The aim was to find the biaxial strain in the (10-10) plane that brings the density of GaAlN2 (P3m1) to 4.778 g/cm³, within a tolerance of 0.005 g/cm³, on the basis of LDA calculations carried out in SIESTA. Runs can be carried out only at 0, +0.5, +1 and +1.5 %, with no intermediate settings.

A first calculation at +1.5 % gives a value of 4.744 g/cm³.

So far the value is too low. It is known that stretching a crystal usually lowers its density, and the search therefore continues with +0.5 %, for which we obtain 4.809 g/cm³.

From a straight line through the last two points, the target should lie at roughly +0.98 %. The run at +1 %, the nearest setting available, yields 4.776 g/cm³.

With this result inside the tolerance, the search stops, having taken three runs in total.